Finding the biaxial strain in the (110) plane at which InSb (zinc blende) reaches a target density

We sought the biaxial strain in the (110) plane at which the density of InSb (zinc blende) reaches 5.51 g/cm³, within 0.01 g/cm³, using r2SCAN calculations in GPAW 26.7.0. Within this study, runs can be made at -1.6, -0.8, 0, +0.8 and +1.6 % and at no other setting.

Our initial setting of +0.8 % gives 5.57 g/cm³. At this stage the result was too high. It is known that stretching a crystal usually lowers its density, so +1.6 % was chosen next, giving 5.51 g/cm³. Since this result is within the tolerance, no further runs were needed. In total, the search took two runs.